At which biaxial strain in the (0001) plane does the volume per atom of Sc2GaN3 (P-3m1) reach 10.438 Å³, within 0.030 Å³? PET-MAD-S 1.6 calculations in UPET are used to find out. Runs are available only at -1.2, 0, +1.2 and +2.4 %.

A first calculation at 0 % yields 10.634 Å³. The result so far is too high. Since stretching a crystal usually gives it more volume, the next run uses -1.2 %, which gives 10.439 Å³. The result matches the target of 10.438 Å³ within the tolerance, so the search stops after two runs.